The exercise asked which of 15 crystals that contain potassium had a band gap of 5.66 eV, within 0.30 eV. The band gap was calculated with HSE06 in Quantum ESPRESSO, one candidate at a time. We took the crystal structures as previously relaxed with r2SCAN.

For every candidate, the mean atomic mass had been known beforehand. The table below gave it.

| candidate | mean atomic mass (u) |
|---|---|
| KNbO3 (Amm2) | 36.00 |
| KMgF3 (cubic perovskite) | 24.08 |
| KS (P-62m) | 35.58 |
| KBaTiNbO6 (F-43m) | 41.32 |
| KBr (rock salt) | 59.50 |
| KIrS2 (P-3m1) | 73.86 |
| K3ScCl6 (Fm-3m) | 37.50 |
| KCdP (P4/nmm) | 60.83 |
| K2NiCl4 (P4/mmm) | 39.81 |
| KClO3 (R3m) | 24.51 |
| Rb2KScF6 (I4/m) | 36.90 |
| K2SrNiN6O12 (Fm-3) | 22.75 |
| Cs5KS6 (Amm2) | 74.67 |
| K3PCl6 (Fm-3m) | 36.10 |
| CsKS2 (P-62m) | 59.03 |

Among crystals that contain potassium, earlier results showed that the band gap was mostly smaller where the mean atomic mass was higher. The search followed this trend.

Starting with Cs5KS6, we found a band gap of 2.60 eV. The value lay below the target, so the search moved to a lower mean atomic mass. For CsKS2, with 59.03 u, the calculation gave 2.64 eV. The last value fell short of the target, so K3ScCl6, with its lower mean atomic mass of 37.50 u, was calculated next, giving 5.65 eV. The value was close enough to 5.66 eV, and the search stopped with this crystal.